The aim is a volume per atom of 9.381 Å³ for MgO (rock salt), with a tolerance of 0.020 Å³. The required share of Mg replaced by Zn is located by a series of PBEsol calculations in GPAW 26.7.0. The settings considered here are restricted to 0, 25, 50, 75 and 100 %.

At 100 %, a value of 9.699 Å³ is obtained.
Since the result at the outermost setting already exceeded the target, only settings on one side were left. The calculation was then repeated with 50 %, which gave 9.553 Å³.
Since the target was approached but not reached, the setting is moved further, to 0 %, resulting in 9.380 Å³.
This lies within the tolerance, and the search was concluded after three runs.